## Matching a wanted minimum direct gap among crystals that contain indium

Which of 11 crystals that contain indium has a minimum direct gap of 1.0 eV, give or take 0.1 eV? To answer this, we calculate the minimum direct gap of one candidate after another, using PBEsol+D3(BJ) in GPAW 26.7.0. The crystal structures used here had been relaxed beforehand with r2SCAN+D3(BJ).

The mean atomic mass of every candidate is known in advance and is given in the following table.

\begin{tabular}{lrr}
\hline
candidate & structure & mean atomic mass (u) \\
\hline
In4Se3S & P3m1 & 91 \\
Ga3InSe4 & P2\_1/m & 80 \\
Ga3In5Se8 & P3m1 & 88 \\
In2Ge4O11 & P-1 & 41 \\
InSe & P-6m2 & 97 \\
GaIn3S4 & Cm & 68 \\
GaIn3S4 & P3m1 & 68 \\
GaInS3 & Cmc2\_1 & 56 \\
Ga4In4Se7S & P3m1 & 83 \\
In2SeS & Pm & 85 \\
Ga4In2SeS5 & Cm & 62 \\
\hline
\end{tabular}

We can guide the search with a trend seen in earlier results for crystals that contain indium: where the mean atomic mass is higher, the minimum direct gap is mostly smaller.

We begin the search with Ga3In5Se8, obtaining a minimum direct gap of 0.4 eV. Because the value is below the target, we look for a lower mean atomic mass and take Ga4In2SeS5 (62 u). Its result is 1.0 eV. This matches the target of 1.0 eV, so the search stops after two runs.